# What biaxial strain in the (11-20) plane gives ZnCdTeSe (P3m1) the wanted mean nearest-neighbour distance

Question: at which biaxial strain in the (11-20) plane does the mean nearest-neighbour distance of ZnCdTeSe (P3m1) reach 2.5605 Å, within 0.0010 Å? I answer it with PBEsol calculations in VASP 6.6.1. My calculations are restricted to -1, 0, +1 and +2 %, so the answer has to come from those runs.

The first setting I try is 0 %. Result: 2.5721 Å. The last result is too high, and stretching a crystal usually moves its atoms apart. I therefore chose -1 % as the next setting. Result: 2.5599 Å. That is inside the tolerance, and I need no further runs.